Among crystals of space group P4/nmm that contain selenium: a crystal with a specified density

The aim is to find, among 9 crystals of space group P4/nmm that contain selenium, one with a density of 3.0 g/cm³, to within 0.1 g/cm³. The density is calculated with PET-OMAD-S in UPET, one candidate at a time.

Known values of mean atomic mass for all candidates are as follows.

| candidate | mean atomic mass (u) |
|---|---|
| BaCuSeF | 74.7 |
| ZrSiSe | 66.1 |
| NaLiSe | 36.3 |
| ZrSeO | 62.1 |
| CuAgSe | 83.5 |
| HfGeSe | 110.0 |
| SiSnSe | 75.3 |
| HfSiSe | 95.2 |
| TiSiSe | 51.6 |

Among crystals of space group P4/nmm that contain selenium, a higher mean atomic mass has mostly gone with a higher density in earlier results. The choice follows this.

Candidate one is SiSnSe: 5.8 g/cm³.

Too high, so the search moves to a lower mean atomic mass and takes TiSiSe, with 51.6 u. The result is 5.5 g/cm³.

Above target. Next is NaLiSe, whose mean atomic mass is lower, at 36.3 u. It returns 3.1 g/cm³.

The result is close enough to the target, and the search among crystals stops here.